Aim of this experiment: find, among 11 films that contain nitrogen, one with an ionisation energy of 3.17 eV (tolerance 0.08 eV). Method: PBEsol in VASP, one candidate after the other. Earlier calculations already give the band gap for every candidate. These values are collected in the following table.

```
candidate       crystal structure    film  band gap (eV)
Y2Sc3N5(100)                 C2/m   9.5 Å          0.303
MgGeN2(100)                Pna2_1   5.5 Å          1.544
Al2GaN3(100)               Cmc2_1   4.7 Å          1.838
GaAlN2(110)                P4/mmm  10.3 Å          0.663
Al2PN(11-20)                  R3m   5.2 Å          0.780
Al2AsN(010)                    Cm   3.6 Å          2.300
ScGaN2(11-20)                P3m1   6.7 Å          2.009
HfNF(110)            half-Heusler   5.4 Å          2.727
AlIn2N3(100)               Cmc2_1   5.1 Å          0.388
Sc4AlN5(110)                 I4/m   9.8 Å          0.703
GaAl3N4(11-20)               P3m1   4.7 Å          1.800
```

To guide the choice, we rely on a trend seen in earlier results for films that contain nitrogen: where the band gap is larger, the ionisation energy is mostly higher as well.

We start with HfNF(110) and obtain an ionisation energy of 5.01 eV.

The value exceeds the target. A candidate with a smaller band gap is Al2PN(11-20) (0.780 eV), and its result is 5.22 eV.

Against expectation, the value for Al2PN(11-20) moved away from the target. We keep in mind that the band gap is only a rough guide and carry on. We are above the target and go to a smaller band gap: the calculation for Y2Sc3N5(100), with a band gap of 0.303 eV, yields 3.11 eV.

This crystal is therefore the one we were looking for, and the search ends after three runs.